**Which of the crystals that contain oxygen has the wanted elastic constant C12**

Task: among 8 crystals that contain oxygen, identify one whose elastic constant C12 is 154.1 GPa to within 0.9 GPa. The elastic constant C12 is obtained with WC calculations in GPAW 26.7.0, one crystal at a time.

From earlier calculations, the formation energies of the candidates are as follows.

| candidate | structure | formation energy (eV/atom) |
|---|---|---|
| WO3 | ReO3 type | -2.17 |
| ZnO | rock salt | -1.36 |
| MgTiO3 | cubic perovskite | -2.59 |
| ZrSiO4 | F-43m | -3.01 |
| TiSiO4 | F-43m | -2.88 |
| BaGe2PbO6 | Fm-3m | -1.80 |
| CdO | rock salt | -1.06 |
| SrGe2PbO6 | Fm-3m | -1.86 |

Earlier results suggest that, for crystals that contain oxygen, a higher formation energy usually comes with a higher elastic constant C12, so we choose accordingly.

The first candidate is WO3. Its elastic constant C12 comes out at 46.0 GPa. Below target, so the next candidate has a higher formation energy. This is ZnO, at -1.36 eV/atom, giving 154.1 GPa. The result agrees with the target of 154.1 GPa within the tolerance, so this is the crystal sought.